## Finding the pressure at which TiSi (Cmmm) reaches a target Fermi velocity

The question here is the pressure at which the Fermi velocity of TiSi (Cmmm) comes to 4.42 ×10⁵ m/s, within 0.02 ×10⁵ m/s. It is answered by calculations with PBE in ABINIT 10.8.3. Calculations can be done at 0, 2.5, 5 and 7.5 GPa and at no other setting.

A first calculation at 0 GPa yields 4.13 ×10⁵ m/s. A value that is too low at the outermost setting leaves a single direction open. The search therefore continues with 2.5 GPa and obtains 4.26 ×10⁵ m/s. A straight line through the two latest results crosses the target near 5.6 GPa. The closest available setting is 5 GPa, and it yields 4.38 ×10⁵ m/s. Moving in the same direction, since the last step did not go far enough, the next run at 7.5 GPa yields 4.48 ×10⁵ m/s. No available setting meets the target. The target of 4.42 ×10⁵ m/s falls between the results of the neighbours 5 GPa and 7.5 GPa, neither of which is close enough, and the nearer one is 5 GPa at 4.38 ×10⁵ m/s. Linear interpolation places the target at about 6.0 GPa.